We look for the crystal among 8 crystals that contain zinc whose band gap is 1.475 eV, within 0.100 eV, and calculate the band gap of one candidate at a time with r2SCAN in the unnamed code. The structures we use had previously been relaxed with a different method, PBEsol.

We already know the mean atomic mass of every candidate and list it below.

| candidate | mean atomic mass (u) |
|---|---|
| ZnCdSi2O6 (R3) | 33.0 |
| Sr2Mn2ZnPb3 (I4mm) | 121.5 |
| ZnNi2O4 (spinel) | 35.3 |
| K4ZnP2 (R-3m) | 40.5 |
| Mg3ZnSi4N8 (P1) | 22.7 |
| Zn4Te2SeS (P2/m) | 78.5 |
| Mg3ZnO4 (P4/mmm) | 25.3 |
| Zn3GaInO6 (R3m) | 43.3 |

Among crystals that contain zinc, a higher mean atomic mass mostly goes with a smaller band gap, as earlier results show. The search uses this to pick candidates.

1. For the first candidate, Mg3ZnSi4N8, the calculation gives 4.304 eV.
2. Too high, so we pick a crystal with a higher mean atomic mass. The choice is Zn4Te2SeS, at 78.5 u, which gives 0.000 eV.
3. That is too low, so the next candidate has a lower mean atomic mass: Zn3GaInO6, at 43.3 u. It gives 1.542 eV.

This meets the target of 1.475 eV, so this crystal is the one sought.